## Locating the biaxial strain in the (001) plane at which Zr3HfO8 (P1) reaches a target minimum direct gap

Using GPAW with HSE06@PBE, we locate the biaxial strain in the (001) plane at which Zr3HfO8 (P1) reaches a minimum direct gap of 6.100 eV to within 0.003 eV. All calculations use structures that we first relax with r2SCAN. The available settings are limited to -0.75, 0, +0.75 and +1.5 %.

A first run at 0 % gives a value of 6.107 eV. This is too high, and a single run does not show which way to go, so we add a run at +0.75 %. It gives 6.091 eV. Between 0 % and +0.75 %, two adjacent settings, the result passes the target of 6.100 eV, but neither run lands within the tolerance. We report 0 % as the closest, with 6.107 eV. Linear interpolation places the target at about +0.33 %.